The aim of this search is to find the pressure at which the band gap of Zr2SiGeO8 (R3m) reaches 4.74 eV, within 0.01 eV. Each setting is checked by a calculation with PBE in VASP 6.6.1. The available settings are 0, 1.5, 3 and 6 GPa, and runs at any other setting are not possible.

The first run, at 1.5 GPa, gives 4.63 eV. The value lies below the target. Since one run alone does not reveal the direction, a second run is made at 0 GPa, which gives 4.58 eV. Drawing a straight line through the two most recent results puts the target near 4.8 GPa, so the next run uses the closest available setting, 6 GPa, and obtains 4.74 eV. With this, the target of 4.74 eV is met within the tolerance, and no further runs are needed.